**Co3RuSi8 (C2/m): reaching a target volume per atom by varying the pressure**

Our aim is a volume per atom of 13.357 Å³ for Co3RuSi8 (C2/m), within 0.020 Å³, by choosing the pressure. We find the right setting through MACE-MPA-0 calculations done with MACE 0.3.16. Keep in mind that runs are possible at 0, 1.5, 3, 4.5 and 6 GPa and at no other settings.

We begin at 6 GPa, which gives 13.065 Å³. We know that pressure lowers the volume per atom. With the current value too low, this points to 3 GPa as the next setting, and the run there gives 13.264 Å³. A straight line through the last two runs reaches the target at about 1.6 GPa. The nearest setting available is 1.5 GPa, which gives 13.371 Å³. This value is close enough to the target, so the search is finished.

All runs described above are summarised in the next table, in the order in which they were made.

```
pressure (GPa)  volume per atom (Å³)
6                             13.065
3                             13.264
1.5                           13.371
```